Among 12 crystals that contain aluminium, we look for a band gap of 1.4 eV within 0.2 eV, computing each candidate with G0W0@PBE in VASP. A relaxation with PBE precedes these calculations and fixes the structures.

Each candidate comes with a known mean atomic mass, as listed here:

```
candidate	mean atomic mass (u)
Al2SeS (Pmn2_1)	41.25
AlGaBN3 (P3m1)	24.92
AlGaSbP (P3m1)	62.36
Al5GaP6 (Pmm2)	32.54
Sc2AlGaO6 (Cm)	28.26
Al3InP4 (R3m)	39.96
Ga3AlAs4 (Amm2)	66.98
ZrAlAg2BO6 (R3m)	40.07
Al4SbAsP2 (P-42m)	45.82
AlGa3As2P2 (Cm)	55.99
Al2GaBN4 (Pm)	23.82
Al3GaB2N6 (P3m1)	21.36
```

Among crystals that contain aluminium, a higher mean atomic mass has mostly gone together with a smaller band gap in earlier results, and the search makes use of this.

We begin with Al3GaB2N6 and find 4.9 eV. This is too high, so we take a crystal with a higher mean atomic mass next: AlGa3As2P2, whose mean atomic mass is 55.99 u. It gives 1.8 eV. From a linear estimate through the last two points, the target lies at a mean atomic mass of about 60.46 u. AlGaSbP, at 62.36 u, comes closest and returns 0.8 eV. After three runs, we stop the search. Judging from the results and the rule that guides the search, the wanted crystal has a mean atomic mass between 55.99 u and 62.36 u. No remaining candidate has a mean atomic mass in this interval. Of the computed crystals, AlGa3As2P2 comes closest, with 1.8 eV.